We seek the share of Mg replaced by Ni at which MgO (rock salt) has a mean nearest-neighbour distance of 2.1132 Å. A deviation of 0.0010 Å is accepted. The mean nearest-neighbour distance is calculated with rigid-ion Morse, using LAMMPS. Runs are possible at 0, 25, 50 and 100 %, and at no other setting.

The first run, at 50 %, gives 2.1071 Å. The result lies too low. A single run cannot tell us the direction. A second run at 25 % gives 2.1136 Å. That value falls within the tolerance, and the search stops here.